Which of 11 crystals of space group I-4m2 has a maximum zone-centre phonon frequency without LO shift of 693 cm⁻¹, within 20 cm⁻¹? We calculate the maximum zone-centre phonon frequency without LO shift with PBEsol in the unnamed code, one candidate after another. The following table shows the mean nearest-neighbour distance of each candidate, taken from earlier calculations.

| candidate | mean nearest-neighbour distance (Å) |
|---|---|
| AlCu2Pt | 2.6234 |
| In2AuBiSe2 | 2.6662 |
| TiSiN | 1.9098 |
| ZrTiO4 | 1.9777 |
| SrNiAgAs2 | 2.6702 |
| TaNb2VC4 | 2.1681 |
| TiAlN | 2.0128 |
| TiGaAgRu | 2.6563 |
| Ga3As2N | 2.2416 |
| Al5As2P3 | 2.3981 |
| BaMgAl3 | 2.8752 |

Earlier results establish a rule that holds for crystals of space group I-4m2: as the mean nearest-neighbour distance rises, the maximum zone-centre phonon frequency without LO shift mostly falls. This rule steers the search. We begin with SrNiAgAs2, which gives 220 cm⁻¹. We continue with TiSiN, whose mean nearest-neighbour distance is smaller at 1.9098 Å, because the last result is too low. This yields 701 cm⁻¹. This crystal is the one the search looks for, so it ends here.